### Looking through crystals that contain mercury to match a required mean nearest-neighbour distance

This search looked for a crystal among 12 crystals that contain mercury with a mean nearest-neighbour distance of 2.8273 Å, within 0.0300 Å. The mean nearest-neighbour distance was computed one candidate at a time, with PET-OMat-S in UPET. The known mean atomic mass of the candidates is listed in the next table.

| candidate | structure | mean atomic mass (u) |
|---|---|---|
| InHg | R-3m | 157.70 |
| CsHg4As3 | P4/mmm | 145.00 |
| Hg3TeS2 | P3m1 | 132.25 |
| Zn3CdHg2O6 | Cm | 67.14 |
| Zn2Hg3Se2S3 | Cm | 98.67 |
| Zn3Hg2Se3S2 | R3m | 89.84 |
| TiVHg | I4mm | 99.80 |
| HgPbSe2 | P-4m2 | 141.43 |
| La2ZnHg | Heusler | 135.95 |
| Hg2SeS | R-3m | 128.05 |
| CdHg6Te4Se3 | R3m | 147.38 |
| Cd7HgSe8 | P3m1 | 101.20 |

The choice was guided by earlier results for crystals that contain mercury, in which a higher mean atomic mass was mostly found together with a larger mean nearest-neighbour distance.

I started with Zn2Hg3Se2S3, which gave 2.4559 Å. Since the result was below the target, I moved to a higher mean atomic mass and took Hg3TeS2 (132.25 u). This gave 2.6320 Å. To bring the value up, a candidate with a higher mean atomic mass was needed. The choice was CsHg4As3, at 145.00 u, and its result was 2.9458 Å. From a straight line through the last two results, the target corresponded to a mean atomic mass of about 140.19 u. Among the candidates left, HgPbSe2 was nearest at 141.43 u. Its result was 2.8222 Å. Since this was close enough to 2.8273 Å, this crystal was the one looked for and the search ended after four runs.